The goal is a formation energy of −2.471 eV/atom, within 0.050 eV/atom. The candidates are 12 crystals that contain cobalt. We calculate them one after the other with PBE+U, using VASP 6.6.1. Each candidate has a known mean atomic mass. You find it in the following table.

| candidate | mean atomic mass (u) |
|---|---|
| Li2CoGe2O6 (Fdd2) | 28.55 |
| Mn9ZnCo2O16 (C2) | 33.35 |
| Mn3CoCu2O8 (P2/c) | 34.20 |
| Cr2Co2Bi2O9 (P2_1/c) | 52.25 |
| CoPbF4 (I4/mcm) | 57.02 |
| CoTeO2F2 (C2/c) | 42.75 |
| Sm7Gd2Co6 (R-3) | 114.71 |
| Na2CaCoF7 (Ima2) | 25.27 |
| LiCo2F6 (P4_2nm) | 26.53 |
| BaCoAgF6 (Cc) | 46.46 |
| FeCo5O8 (R-3m) | 34.18 |
| SrCo2Re2O7 (R32) | 57.49 |

We use a trend from earlier results. In crystals that contain cobalt, a higher mean atomic mass usually comes with a higher formation energy.

1. We start with CoTeO2F2. Its formation energy comes out as −1.923 eV/atom.
2. The result is too high. Next comes a crystal with a lower mean atomic mass. We take Na2CaCoF7 (25.27 u) and get −3.041 eV/atom.
3. A straight line through the last two results puts the target at a mean atomic mass of about 34.18 u. Of the crystals left, FeCo5O8 comes nearest, with 34.18 u. It gives −1.437 eV/atom.
4. A straight line through the last two results reaches the target at a mean atomic mass of about 28.44 u. The nearest remaining candidate is Li2CoGe2O6, with 28.55 u. We get −2.105 eV/atom.
5. The linear estimate for the mean atomic mass is about 25.47 u. No crystal left matches it exactly. LiCo2F6 comes closest with 26.53 u and gives −2.504 eV/atom.

The search ends here, after five runs. This is the crystal we looked for.